The aim was to find the share of Ni replaced by Co for which Ni3Sn2S2 (R-3m) has a lattice parameter c of 13.1178 Å, to a tolerance of 0.0100 Å. Calculations were carried out with PBEsol in SIESTA 5.4.2. Runs are available at 0, 33.3, 66.7 and 100 % and at no other settings.

At 33.3 %, the initial run gave a value of 13.1429 Å. The result lies above the target. To establish the trend, a second point was calculated at 66.7 %, giving 13.0827 Å. No setting met the tolerance. The target of 13.1178 Å lies between the results for 33.3 % and 66.7 %, which are neighbouring settings, but neither result is close enough. The nearer of the two is 33.3 %, with 13.1429 Å, and linear interpolation between them places the target at about 47 %.